# Selecting from crystals that contain fluorine for a required minimum direct gap

We look for a crystal with a minimum direct gap of 3.79 eV, give or take 0.20 eV, among 10 crystals that contain fluorine. Each candidate is calculated in turn with SCAN in VASP. All structures used here were first relaxed with PBEsol. We start from the known mean atomic mass of each candidate, listed here.

| candidate | mean atomic mass (u) |
|---|---|
| BaPbF6 (R-3m) | 57.3 |
| Na4LiF5 (R-3m) | 19.4 |
| TaO2F (P4/mmm) | 58.0 |
| NaIO2F2 (Cmcm) | 36.6 |
| AlTlF4 (I4/mcm) | 51.2 |
| Li2AgF3 (P-3m1) | 29.8 |
| KF (rock salt) | 29.0 |
| SrF2 (fluorite) | 41.9 |
| NaZn2TlF6 (Pmm2) | 47.2 |
| Ba4P2ClF (C2/m) | 83.2 |

In crystals that contain fluorine, as earlier results show, the minimum direct gap mostly decreases as the mean atomic mass becomes higher. This served as our guide in the search.

1. We start with Ba4P2ClF, which gives 1.29 eV.
2. To bring the value up, we take BaPbF6, which has a lower mean atomic mass (57.3 u). This gives 3.57 eV.
3. The last result falls short, so we go to AlTlF4, where the mean atomic mass is lower (51.2 u). The calculation gives 4.63 eV.

It is worth recording how this search ended. The runs completed so far, read alongside the search rule, indicate that the crystal we are looking for should have a mean atomic mass between 51.2 u and 57.3 u. None of the remaining candidates lies in that window, so the search closes without a result. Of the crystals computed, BaPbF6 came closest, with 3.57 eV.